### Tuning the onset of strong absorption of Mg2SiSnAs4 (I-4) by changing the biaxial strain in the (100) plane

Using HSE06 in VASP 6.6.1, we will search for the biaxial strain in the (100) plane at which the onset of strong absorption of Mg2SiSnAs4 (I-4) comes to 2.59 eV, allowing a deviation of 0.01 eV. You cannot pick any value you like here. Runs are possible at -2, -1, 0, +1 and +2 %, and at no other settings.

As a first run, we take 0 %. This gives 2.65 eV. This value is above the target, and one point alone does not show the direction to move. A second run at -2 % gives 2.69 eV. Next, we draw a straight line through the last two points. It meets the target near +3.0 %, so we run at +2 %, the closest setting, and get 2.53 eV. Now the target is bracketed by the runs at 0 % and +2 %. We choose +1 %, which lies in between, and get 2.59 eV. That is within the tolerance of the target, so the search is finished.

The table below lists every run described above, in the order in which it was made.

| strain (%) | onset of absorption above 10 per μm (eV) |
|---|---|
| 0 | 2.65 |
| -2 | 2.69 |
| 2 | 2.53 |
| 1 | 2.59 |